The aim is to find which of 13 point defects in crystals that contain nitrogen has a defect formation energy of 2.286 eV, to within 0.400 eV. The defect formation energy is calculated for one candidate at a time with PET-OMat-S in UPET. For reference, the table below lists the outward shift of the neighbours of every candidate from previous calculations.

```
candidate,crystal structure,defect,mean outward shift of neighbours (Å)
GaIn5N6,P3m1,"N vacancy (site 5 of 6), cell of 35 atoms",-0.05
Al2Ga2AsN3,P3m1,"As vacancy, cell of 31 atoms",-0.23
ZrHf3N4,Imm2,"Hf vacancy (site 1 of 2), cell of 39 atoms",0.12
Al5GaAs2N4,P3m1,"Al vacancy (site 4 of 5), cell of 35 atoms",0.40
Hf3Sn3N8,R-3m,"N vacancy (next to 3 Hf and 1 Sn), cell of 27 atoms",0.00
B2AsN,P-4m2,"N vacancy, cell of 31 atoms",0.34
Sc4AlN5,R-3m,"Sc vacancy (site 2 of 2), cell of 39 atoms",0.11
Si3N4,P6_3/m,"Si vacancy, cell of 41 atoms",0.12
Zr2HfCN2,P3m1,"Hf vacancy, cell of 23 atoms",0.10
AlGaIn2N4,P3m1,"N vacancy (next to 3 Al and 1 Ga), cell of 31 atoms",0.05
Al3Ga5N8,P3m1,"Al-on-Ga antisite (site 5 of 5), cell of 48 atoms",-0.06
BaSi6N8O,Imm2,"Si vacancy (next to 3 N and 1 O), cell of 31 atoms",0.14
Hf2Ti5N7,C2/m,"N vacancy (site 4 of 4), cell of 27 atoms",0.08
```

In earlier results for point defects in crystals that contain nitrogen, those with a larger outward shift of the neighbours have mostly had a higher defect formation energy. This trend, which holds for point defects in crystals that contain nitrogen, is used to guide the choice.

The first candidate is the Hf vacancy in ZrHf3N4, with a defect formation energy of 3.531 eV. The result exceeds the target, so a crystal with a smaller outward shift of the neighbours is needed. The N vacancy in Hf2Ti5N7, with 0.08 Å, gives 3.084 eV. Drawing a straight line through the two latest results gives an outward shift of the neighbours of about 0.01 Å. The N vacancy in Hf3Sn3N8, with 0.00 Å, is the nearest of those remaining and gives 2.178 eV. This is the crystal that matches 2.286 eV, so the search finishes here.